Using LDA in VASP, we calculate the density of states near the Fermi level of 8 crystals that contain sulfur one by one until a value of 0.220 states/eV per atom, within 0.008 states/eV per atom, is found. Structural relaxation had been carried out with r2SCAN+rVV10 before the present calculations. The mean atomic mass of each candidate is already known and is listed below.

| candidate | mean atomic mass (u) |
|---|---|
| PtWSe2S2 (C2/m) | 100 |
| MoSnSeS3 (Pm) | 65 |
| NbMoSeS3 (Pm) | 61 |
| Ga4Te3S3 (C2/m) | 76 |
| NbMoS4 (Cm) | 53 |
| Cd2SeS (P4/nmm) | 84 |
| GeSb2S4 (R-3m) | 63 |
| PtMoSeS3 (Pm) | 78 |

The choice of candidates follows a trend from earlier results for crystals that contain sulfur: a higher mean atomic mass mostly comes with a lower density of states near the Fermi level. The first candidate is PtMoSeS3, with a calculated density of states near the Fermi level of 0.303 states/eV per atom. Since the result exceeds the target, the next candidate has a higher mean atomic mass. This is Cd2SeS (84 u), which gives 0.220 states/eV per atom. With a result matching 0.220 states/eV per atom, this crystal is the one sought, identified after two runs.